The aim is to find the biaxial strain in the (100) plane at which the density of Nb2SnPbO6 (P4/mmm) reaches 7.555 g/cm³, within 0.010 g/cm³. Calculations with PBEsol in VASP are used. Runs can be made at 0, +0.8, +1.6 and +2.4 % and at no other settings.

The run at +2.4 % comes first and gives 7.464 g/cm³.
The current value is too low, and stretching a crystal usually lowers its density. The search therefore moves to +0.8 %, which yields 7.631 g/cm³.
By linear estimate from the last two runs, the target lies at about +1.53 %. The run at +1.6 %, the nearest setting available, gives 7.548 g/cm³.
The result is within tolerance, which ends the search after three runs.

All runs so far, in chronological order:

\begin{tabular}{lr}
\hline
strain (\%) & density (g/cm³) \\
\hline
2.4 & 7.464 \\
0.8 & 7.631 \\
1.6 & 7.548 \\
\hline
\end{tabular}